## Screening crystals of space group P4mm that contain palladium for a target longitudinal speed of sound

Which of 8 crystals of space group P4mm that contain palladium has a longitudinal speed of sound of 5.136 km/s, within 0.030 km/s? Calculations with PET-OMat-S in UPET are run for one candidate at a time.

For each candidate, earlier calculations provide the mean nearest-neighbour distance. They are summarised below.

| candidate | mean nearest-neighbour distance (Å) |
|---|---|
| MnFeCoPd | 2.5260 |
| FePdRh2 | 2.6624 |
| MnFeCo3Pd3 | 2.5277 |
| Ni2Pd2SiGe | 2.3662 |
| CoPdSi2 | 2.3573 |
| MnAlNiPd | 2.5401 |
| CoNiPd2Pt2 | 2.6197 |
| Fe2PdPt | 2.5827 |

Earlier work on crystals of space group P4mm that contain palladium links the mean nearest-neighbour distance to the longitudinal speed of sound inversely. Where the mean nearest-neighbour distance is larger, the longitudinal speed of sound mostly falls. This guides the selection.

The calculation begins with Ni2Pd2SiGe and yields 5.206 km/s.

Too high a value calls for a larger mean nearest-neighbour distance. The candidate MnFeCoPd, with 2.5260 Å, is calculated next and gives 5.130 km/s.

With this result the sought crystal is found. The search is complete.